Calculations with PBEsol in Quantum ESPRESSO 7.5 were made to find at which biaxial strain in the (001) plane the volume per atom of LiInO2 (I4_1/amd) would come to 10.876 Å³, with a tolerance of 0.008 Å³. No settings other than -1, 0, +1 and +2 % could be used for the runs.

The first run, at 0 %, gave 10.899 Å³. The current result was too high. As stretching a crystal usually gives it more volume, the setting was moved to -1 %, where the value came out at 10.871 Å³. This result met the target of 10.876 Å³ within the tolerance, which ended the search after two runs. Interpolating between the runs, exactly 10.876 Å³ would have been reached at about -0.82 %.